Crystals that contain copper screened for a target longitudinal speed of sound

From a set of 11 crystals that contain copper, a crystal with a longitudinal speed of sound of 3.14 km/s (tolerance 0.08 km/s) is sought. The calculations are carried out with SevenNet-0 in SevenNet, for one candidate at a time.

For all candidates, the mean atomic mass is available in advance, as shown below.

| candidate | mean atomic mass (u) |
|---|---|
| HfZnCu2S4 (I-42m) | 62.40 |
| Al2CuIr (P3m1) | 77.43 |
| In6Co2CuAu3 (P2/m) | 121.77 |
| Ba2Cu3AgO4 (C2/m) | 63.72 |
| Cu5Au5Sn2 (P2) | 128.33 |
| NiCu3PtIr (P3m1) | 106.11 |
| CoCu2S4 (Imma) | 44.89 |
| CuSe (zinc blende) | 71.26 |
| CuSi2SnO6 (C2/c) | 33.44 |
| Mg2CuAgAs2 (P-4m2) | 61.65 |
| Mn3Al6NiCu2 (P2/m) | 42.71 |

In earlier results for crystals that contain copper, those with a higher mean atomic mass have, for the most part, a lower longitudinal speed of sound. The selection of candidates takes this into account.

Mg2CuAgAs2 is taken as the starting candidate, and its longitudinal speed of sound is found to be 4.04 km/s. That is too high, so the next candidate has a higher mean atomic mass: NiCu3PtIr, at 106.11 u. It gives 4.34 km/s. The result for NiCu3PtIr runs against the expected trend, moving away from the target. The mean atomic mass therefore offers only partial guidance, and the search continues. With the value too high, Cu5Au5Sn2 is chosen next for its higher mean atomic mass of 128.33 u. The calculation returns 3.18 km/s. This crystal therefore meets the target of 3.14 km/s within the tolerance and is the one sought.